Finding the biaxial strain in the (001) plane that gives Mn3Fe13 (P4/mmm) a target mean nearest-neighbour distance

Question: at which biaxial strain in the (001) plane does the mean nearest-neighbour distance of Mn3Fe13 (P4/mmm) come to 2.4004 Å, within 0.0010 Å? I answer it with PBEsol calculations in VASP. Runs are possible at -1.5, -0.75, 0, +0.75 and +1.5 % only.

At 0 % the result is 2.4049 Å.

Current result: too high. Because stretching a crystal usually moves its atoms apart, the next setting is -0.75 %. It gives 2.4001 Å.

That meets the target of 2.4004 Å, and I end the search.